We want the thickness of a film with (110) faces at which HgSe (zinc blende) has a minimum direct gap of 1.11 eV. A deviation of up to 0.04 eV is acceptable. The calculations use PBEsol in VASP 6.6.1. The calculations are limited to the settings 4.3, 6.5, 8.7 and 10.9 Å.

Step 1: run at 10.9 Å. The value is 0.29 eV. A first result below the target at the outermost setting leaves only one direction open. The search therefore turns to 8.7 Å and finds 0.54 eV.

The direction is correct. The step was too small, so we try 6.5 Å. This gives 0.66 eV. We keep going in the same direction, to 4.3 Å. The value there is 1.12 eV. The result at 4.3 Å, 1.12 eV, is close enough to 1.11 eV. We stop after four runs.